Which of 14 crystals of space group P-3m1 has a density of 4.50 g/cm³, within 0.40 g/cm³? The density is computed one candidate at a time with PBE in the unnamed plane-wave code.

For all candidates the mean atomic mass is known already:

| candidate | mean atomic mass (u) |
|---|---|
| YPt4 | 174 |
| Rb2BaS2 | 74 |
| Mg5Te3 | 63 |
| Sc2Al3As3 | 49 |
| NaB4 | 13 |
| CsGaCl2 | 68 |
| MoTe2 | 117 |
| Sn3Sb2 | 120 |
| Ni2Pt | 104 |
| Al2Ni | 38 |
| Ti5WC6 | 41 |
| LuAg3P4 | 78 |
| PbTe | 167 |
| Mg2Si3N3 | 22 |

Earlier results for crystals of space group P-3m1 show that a higher mean atomic mass mostly goes with a higher density, which guides the choice here.

1. Starting with Ti5WC6: 6.71 g/cm³.
2. Since the value is too high, the next candidate is NaB4, whose mean atomic mass is lower (13 u). Result: 2.06 g/cm³.
3. A straight line through the last two results puts the target at a mean atomic mass of about 28 u. Closest among those left is Mg2Si3N3 (22 u), which gives 2.77 g/cm³.
4. Fell short. Next, Al2Ni, whose mean atomic mass is higher at 38 u, gives 4.49 g/cm³.

It matches 4.50 g/cm³, which ends the search after four runs.